We used VASP 6.6.1 with r2SCAN to work out which biaxial strain in its plane gave CuTe2Cl (single layer) an ionisation energy of 5.389 eV, allowing 0.010 eV either way. The structures we used had already been relaxed with PBEsol, a different method from the one used here. Only the settings 0, +1.2, +2.4 and +3.6 % are admissible for the calculations.

The first run, at 0 %, gave 5.172 eV.
That first run, at the outermost setting, gave a value that was too low. Nothing lay past it, so we went the other way to +2.4 %, and the result was 5.323 eV.
From the last two runs, a linear estimate gave about +3.4 %. We could not run exactly there, so we took +3.6 % and got 5.395 eV.
This was close enough to 5.389 eV, so no further runs were needed.